This section searches 14 crystals of space group Pm for a mean nearest-neighbour distance of 2.6718 Å within 0.0300 Å, calculating one candidate after another with PET-OMat-S in UPET. Values of mean atomic mass, already known for all candidates, are as follows.

\begin{tabular}{lr}
\hline
candidate & mean atomic mass (u) \\
\hline
Pt7IrSi6Ge2 & 116.97 \\
Ga3As3N8 & 39.00 \\
FeCoNiPt & 92.14 \\
Mg2Zn2Te2SeS & 68.20 \\
K2La2SiC3O12 & 30.61 \\
TaVO5 & 44.56 \\
Zr2Ti2Si3Ge & 54.38 \\
MgZn3Se2S2 & 55.31 \\
ZrSiGe3SnN8 & 40.57 \\
Cd4TeSe2S & 95.91 \\
Zr4Pd3PtSi4 & 82.63 \\
HfTiNb2Si4 & 65.56 \\
ZrHfTi2Si4 & 59.72 \\
GaIn2Te2S2 & 88.38 \\
\hline
\end{tabular}

In earlier results for crystals of space group Pm, the mean nearest-neighbour distance mostly rises with the mean atomic mass: a higher mean atomic mass goes with a larger mean nearest-neighbour distance. The candidates are chosen accordingly.

Calculation begins with Ga3As3N8, which gives 1.8458 Å. The value is below the target, which calls for a higher mean atomic mass. Cd4TeSe2S, at 95.91 u, gives 2.6578 Å. This is the crystal sought. The search is complete after two runs.